**Matching a chosen maximum zone-centre phonon frequency without LO shift within a set of crystals that contain zirconium**

The question here is which of 14 crystals that contain zirconium has a maximum zone-centre phonon frequency without LO shift of 341 cm⁻¹, within 20 cm⁻¹. We calculate the maximum zone-centre phonon frequency without LO shift one candidate at a time, with PET-OMat-S in UPET 0.3.1. From earlier calculations, the volume per atom of every candidate is already known:

| candidate | volume per atom (Å³) |
|---|---|
| ZrHfS4 (P2_1/m) | 20.33 |
| Zr2TaC (P6_3/mmc) | 17.24 |
| ZrTi2WN4 (P2/m) | 10.37 |
| Zr4In2BO (P-3m1) | 18.91 |
| ZrTiNbN3 (P3m1) | 10.91 |
| ZrCr2N3 (I4/mmm) | 10.28 |
| Zr3Hf2Ti3Si8 (Pmm2) | 16.90 |
| ZrNb2MoN4 (P3m1) | 11.18 |
| ZrVCr4C4 (C2/m) | 10.52 |
| ZrSi7C8 (P3m1) | 11.20 |
| ZrTe (WC type) | 24.24 |
| ZrTiSi (P4/nmm) | 17.69 |
| Li2ZrWO6 (R3) | 11.11 |
| BaSrZrVO6 (F-43m) | 13.56 |

In earlier results for crystals that contain zirconium, the maximum zone-centre phonon frequency without LO shift was mostly lower where the volume per atom was larger. We use that to pick the next candidate. We start with ZrTiNbN3, which gives 529 cm⁻¹. The result is above the target. Next is BaSrZrVO6, whose volume per atom is larger at 13.56 Å³, and it comes out at 774 cm⁻¹. This did not go as the rule of thumb suggested: BaSrZrVO6 took us further from the target, so there is more to it than the volume per atom. We need to come down, so we try ZrTe, whose volume per atom of 24.24 Å³ is larger. The calculation gives 208 cm⁻¹. A linear estimate from the last two results points to a volume per atom of roughly 21.73 Å³. We take ZrHfS4, at 20.33 Å³ the nearest one left, and obtain 342 cm⁻¹. This is the crystal we were looking for, and the search ends here.